Biaxial strain in the (100) plane needed for the target mean nearest-neighbour distance of VW4Si10 (I4/mmm)

The task is to find the biaxial strain in the (100) plane giving VW4Si10 (I4/mmm) a mean nearest-neighbour distance of 2.584 Å, to within 0.003 Å. Runs are done with PBE in VASP. The available settings are limited to -1, 0, +1 and +2 %.

Starting at +2 % gives 2.616 Å.
So far the result is too high, and stretching a crystal usually moves its atoms apart. The search therefore moves to +1 %, giving 2.602 Å.
A straight line through the last two runs reaches the target at about -0.3 %. The nearest available setting, 0 %, gives 2.586 Å.
The result meets the target of 2.584 Å within tolerance, and the search is complete.